NbMoAs2 (Pmm2): biaxial strain in the (010) plane required for a given mean nearest-neighbour distance

For NbMoAs2 (Pmm2), the biaxial strain in the (010) plane giving a mean nearest-neighbour distance of 2.564 Å, to within 0.001 Å, was sought through a series of calculations with PBEsol in VASP 6.6.1. Calculations could be carried out only at 0, +1, +2 and +3 %.

At +1 %, the starting point, the result was 2.569 Å. The value so far was too high. Since stretching a crystal usually moves its atoms apart, the next run used 0 %, which gave 2.564 Å. This lay within the tolerance, and no further settings were tried.